Finding the share of Al replaced by In for a target band gap in Al2AsP (Cm)

This search concerns Al2AsP (Cm) and its band gap. The target is 1.46 eV, with a tolerance of 0.02 eV. The setting to vary is the share of Al replaced by In, and the runs use PBE in GPAW. We can run calculations at the following settings only: 0, 16.7, 50, 83.3 and 100 %.

The first run is at 83.3 %. It gives 0.28 eV. This value is too low. One run does not show which way to go. A second run is therefore made at 100 %. It gives 0.00 eV.

A straight line through the last two runs reaches the target at about 13 %. The nearest available setting is 16.7 %. It gives 1.47 eV. This value is close enough to 1.46 eV. The search ends after three runs.